Task: among 12 crystals that contain zinc, find one with a band gap of 0.82 eV (tolerance 0.07 eV). Method: LDA, in GPAW, one candidate per run. All structures were first relaxed with PBE.

The mean atomic mass of each candidate is already known:

```
candidate	structure	mean atomic mass (u)
ZnCdO2	Cm	52
Zn4B3SbO10	Cm	32
Zn3CdSe2S2	P3m1	66
ZnSiSb2	P3m1	84
Zn3Hg3Te2Se3S	P31m	110
MgZnCdO3	Cm	42
Hf2ZnPt	P4mm	154
MnZn2Te3	Imm2	95
Zn2Al2GaInO8	Pm	36
Zn2As3I	C2/c	80
KMg2Zn2AsO3	Amm2	38
Zr2V3Zn	R-3m	67
```

The choice is guided by earlier results for crystals that contain zinc, in which those with a higher mean atomic mass mostly have a smaller band gap. First candidate: ZnCdO2, with a band gap of 0.00 eV. Since the last result is too low, the next candidate has a lower mean atomic mass: Zn2Al2GaInO8, at 36 u, giving 1.77 eV. Linear estimate from the last two results: mean atomic mass about 45 u. Closest remaining candidate: MgZnCdO3, at 42 u. Result: 0.87 eV. The result matches the target 0.82 eV, so this is the crystal looked for. The search stops after three runs.